## Looking among crystals of two elements for one with a given transverse speed of sound

Among 11 crystals of two elements, which one reaches a transverse speed of sound of 2.39 km/s, within 0.20 km/s? Candidates are calculated one by one with MACE-MPA-0 in MACE 0.3.16. For each candidate, the mean nearest-neighbour distance is available from earlier calculations:

| candidate | mean nearest-neighbour distance (Å) |
|---|---|
| YCu (CsCl type) | 3.0267 |
| Sr3Ca5 (I4/mmm) | 4.0459 |
| InSb (zinc blende) | 2.8628 |
| GeO2 (I-42d) | 1.7671 |
| WMo (Cmmm) | 2.7337 |
| LuMg (CsCl type) | 3.2328 |
| Mo3Ge (Pm-3n) | 2.5571 |
| TiC (rock salt) | 2.1662 |
| Al2O3 (R-3c) | 1.8726 |
| Co3Pd2 (I4/mmm) | 2.5593 |
| MnFe3 (Pmma) | 2.4482 |

To pick the next candidate, it helps that earlier results for crystals of two elements show the transverse speed of sound mostly falling as the mean nearest-neighbour distance rises: a larger mean nearest-neighbour distance tends to mean a lower transverse speed of sound.

I began with LuMg and got a transverse speed of sound of 1.91 km/s. The value falls short, so the choice falls on YCu, which has a smaller mean nearest-neighbour distance of 3.0267 Å. It gives 2.41 km/s. This crystal matches 2.39 km/s within tolerance, which ends the search.